Finding the pressure that gives Co3IrSi3Ge (R3) a chosen density

Using SevenNet-l3i5 in SevenNet, we look for the pressure that brings the density of Co3IrSi3Ge (R3) to 9.35 g/cm³, within 0.02 g/cm³. The runs can only be made at the following settings: 0, 2.5, 5, 7.5 and 10 GPa.

The first run, at 0 GPa, gives 9.10 g/cm³. At this point the value is too low. It is known that pressure raises the density, so the search moves to 5 GPa. The result there is 9.34 g/cm³. Since this is close enough to 9.35 g/cm³, the search is complete.